Finding the biaxial strain in the (001) plane that gives Zn3Cd2TeSe4 (Imm2) a set minimum direct gap

Using HSEsol in VASP 6.6.1, we searched for the biaxial strain in the (001) plane giving a minimum direct gap of 1.304 eV for Zn3Cd2TeSe4 (Imm2), to within 0.007 eV. The geometries used here came from an earlier relaxation with PBE. The search was limited to the settings for which runs were possible, namely -3, -1.5, 0, +1.5 and +3 %.

At 0 %, the first result was 1.274 eV. Too low, with no direction known from one run: the next run was at +3 % and gave 1.318 eV. A linear estimate from the last two runs put the target near +2.0 %, so we ran at +1.5 %, the closest setting available. It gave 1.301 eV. That met the target. The final setting was +1.5 %, giving 1.301 eV, after three runs.